I look for a minimum direct gap of 6.398 eV, within 0.070 eV, among 10 crystals of three elements. Each candidate is calculated separately with TPSS in VASP 6.6.1. Earlier calculations give the volume per atom of each candidate:

```
candidate     structure  volume per atom (Å³)
LiAlO2         I4_1/amd                  7.87
CaCd2Sb2          P-3m1                 29.04
Al3GaOs2             C2                 13.98
Al3P2N             Imm2                 16.62
VFeSb      half-Heusler                 15.80
Sc3AlN4            R-3m                 10.72
InAgO2             R-3m                 15.10
KNbO3              P4mm                 13.44
Zn2CdS3            P3m1                 21.74
AlB3As4           P-43m                 16.23
```

Earlier results for crystals of three elements show that those with a larger volume per atom mostly have a smaller minimum direct gap. I use this to choose candidates.

I begin with CaCd2Sb2 and get a minimum direct gap of 0.340 eV.

Too low a result was obtained, and the next candidate, Sc3AlN4, was picked for its smaller volume per atom of 10.72 Å³. Its result is 1.542 eV.

That is below the target. Next is LiAlO2, with a smaller volume per atom of 7.87 Å³. Result: 6.389 eV.

That is the crystal sought. I needed three runs to find it.